## Mean nearest-neighbour distance of VCoSi (Pnma) as a function of biaxial strain in the (100) plane

Calculations with PBE in VASP were used to find the biaxial strain in the (100) plane giving VCoSi (Pnma) a mean nearest-neighbour distance of 2.305 Å, within 0.002 Å. The set of settings was fixed in advance at -3, -2, -1 and 0 %, so runs could be made at these values only.

At 0 %, the first run gave 2.334 Å. So far the value had been too high. It is known that stretching a crystal usually moves its atoms apart. On that basis -1 % was chosen next, and it gave 2.320 Å. A straight line through the last two runs reached the target at about -2.1 %. The nearest setting available, -2 %, gave 2.306 Å. At -2 %, with 2.306 Å, the target was met after three runs.

The runs were made in the following order.

```
strain (%)  mean nearest-neighbour distance (Å)
0                                         2.334
-1                                        2.320
-2                                        2.306
```